For MnFeSe2 (P-3m1), the task is to find the strain along [0001] under uniaxial stress at which the Fermi velocity comes to 2.773 ×10⁵ m/s, give or take 0.010 ×10⁵ m/s. The runs were done with optB88-vdW in VASP. Before these calculations, the structures were relaxed with PBE, which is a different method from the one used for the values here. One thing to be aware of is that the setting cannot be varied freely. Runs are possible at -2.4, -1.6, -0.8 and 0 % and at no other values.

Starting at 0 %, the value is 2.689 ×10⁵ m/s.
Starting at an extreme setting has a useful consequence here: the value was too low, so every remaining candidate lies on the same side. The next run used -1.6 % and returned 2.861 ×10⁵ m/s.
From the last two runs, a linear estimate gives about -0.78 %. Taking the nearest available setting, -0.8 %, the result is 2.774 ×10⁵ m/s.
This is close enough to the target of 2.773 ×10⁵ m/s, and the search ends after three runs.